A crystal with a minimum direct gap of 4.404 eV, within 0.100 eV, is sought among 10 crystals of two elements. One candidate at a time is calculated with PW91 in GPAW. The geometries used here come from an earlier relaxation with rev-vdW-DF2. The mean atomic mass is available for all candidates and appears in the following table.

| candidate | mean atomic mass (u) |
|---|---|
| GaN (P6_3/mmc) | 41.87 |
| MoSe2 (P6_3/mmc) | 84.63 |
| BN (P6_3/mmc) | 12.41 |
| MoTe2 (P6_3/mmc) | 117.05 |
| PbSe (Cmcm) | 143.09 |
| GeSe (R3m) | 75.80 |
| GeSe (wurtzite) | 75.80 |
| MoTe2 (R3m) | 117.05 |
| GeSe (Pnma) | 75.80 |
| BN (P-6m2) | 12.41 |

We rely on a trend found in earlier results for crystals of two elements. A higher mean atomic mass there mostly comes with a smaller minimum direct gap. This trend informs which candidate to try. For MoSe2, the first candidate, the minimum direct gap is 1.399 eV. Since the value is too low, BN (P-6m2) is taken next for its lower mean atomic mass of 12.41 u. The result is 4.431 eV. The result agrees with the target of 4.404 eV within the tolerance. This crystal is the one looked for.